This search aimed to find the biaxial strain in the (001) plane that brings the mean nearest-neighbour distance of CuBS2 (I-42d) to 2.0348 Å, within 0.0005 Å. All runs used MACE-MPA-0 in MACE. Only the settings -0.5, 0, +0.5 and +1 % were available for the runs.

A first run was made at 0 % and gave 2.0365 Å. Because stretching a crystal usually moves its atoms apart and the last result was too high, the next setting followed directly: -0.5 %. Its run gave 2.0338 Å. Neither -0.5 % nor 0 % gave a result within the tolerance, although 2.0348 Å lay between their results and no setting exists between them. The nearer one was -0.5 %, at 2.0338 Å. Interpolating linearly gave roughly -0.31 % for the target.